Selecting among crystals with the rock-salt structure by maximum zone-centre phonon frequency without LO shift

Which of 12 crystals with the rock-salt structure has a maximum zone-centre phonon frequency without LO shift of 100.7 cm⁻¹, within 10.0 cm⁻¹? To answer this, the candidates are calculated one at a time with PET-OMat-S in UPET 0.3.1. For each candidate, the bulk modulus is already known from earlier calculations. The following table gives these values.

| candidate | bulk modulus (GPa) |
|---|---|
| GaN | 208.80 |
| LaP | 69.18 |
| BaS | 41.51 |
| InTe | 47.51 |
| BaSe | 35.30 |
| HfC | 232.68 |
| NiO | 177.06 |
| YN | 153.62 |
| LaBi | 46.40 |
| ScSe | 81.43 |
| HgTe | 51.45 |
| YSb | 59.10 |

Earlier work on crystals with the rock-salt structure gives a rule. A higher bulk modulus mostly means a higher maximum zone-centre phonon frequency without LO shift. The search follows this rule.

First, NiO is calculated. The result is 327.6 cm⁻¹. This is too high. So the next candidate should have a lower bulk modulus. It is BaSe, with a bulk modulus of 35.30 GPa. It gives 98.7 cm⁻¹. The value is close enough to 100.7 cm⁻¹. This crystal is therefore the answer.